Which of 9 crystals that contain barium has a band gap of 2.18 eV, within 0.10 eV? I calculated the band gap for one candidate at a time, using PBE in VASP 6.6.1.

Earlier calculations already give the mean nearest-neighbour distance of every candidate. They are listed below.

| candidate | mean nearest-neighbour distance (Å) |
|---|---|
| K2Ba3Sr2Ca (R3m) | 4.206 |
| BaBIF4 (F-43m) | 1.997 |
| BaSrZr2Te6 (P-6m2) | 3.102 |
| Ba2TaBiO6 (C2/m) | 2.193 |
| BaSrTi2O6 (Imm2) | 2.061 |
| BaSrZr2S6 (P-6m2) | 2.733 |
| BaSrTiNbO6 (Pmmm) | 2.187 |
| Ba2CaMoO6 (I4/m) | 2.147 |
| Ba2TaBiO6 (Pmm2) | 2.140 |

For crystals that contain barium, earlier results show a smaller band gap mostly in those with a larger mean nearest-neighbour distance. The search follows this.

For BaBIF4, the first candidate, the result is 4.90 eV. Too high. I moved to a larger mean nearest-neighbour distance with BaSrZr2Te6 (3.102 Å), which gives 0.00 eV. The linear estimate from the last two results is a mean nearest-neighbour distance of about 2.610 Å. The closest remaining candidate is BaSrZr2S6, at 2.733 Å, giving 0.00 eV. Too low. I moved to a smaller mean nearest-neighbour distance with BaSrTi2O6 (2.061 Å), which gives 2.17 eV. This is the crystal I was looking for, so the search ends here.